Finding the biaxial strain in the (0001) plane at which Mg3Al2O6 (R3m) reaches a target in-plane stress

We search for the biaxial strain in the (0001) plane at which the in-plane stress of Mg3Al2O6 (R3m) equals 2.346 GPa within 0.500 GPa, using PBEsol in VASP 6.6.1. Runs can only be done at -1.6, -0.8, +0.8 and +1.6 %. Nothing in between is available.

We start at +1.6 % and obtain 4.952 GPa. We know that more stretching needs more tensile stress. With the value so far too high, the next setting to try is -0.8 %. It gives -2.580 GPa. A straight line through the last two runs reaches the target at about +0.77 %. The nearest available setting is +0.8 %, which gives 2.620 GPa. The run at +0.8 % gives 2.620 GPa, which meets the target, after three runs in total.